**Finding the biaxial strain in the (0001) plane at which VAlC2 (P3m1) reaches a target strain normal to the plane**

Using PET-OMAD-S in UPET 0.3.1, we look for the biaxial strain in the (0001) plane that brings the strain normal to the plane of VAlC2 (P3m1) to -1.11 %, within 0.10 %. What we have to work with is a fixed set of settings, namely -2, -1, +1 and +2 %.

First we try -1 %. That gives 0.63 %. The value so far is too high, and since a crystal that is stretched in a plane usually gets thinner across it, the next setting to try is +1 %, which gives -0.57 %. Following a straight line through the last two results lands us near +1.9 %. Running at the closest setting, +2 %, we get -1.10 %. This lands close enough to -1.11 %, so we are done after three runs.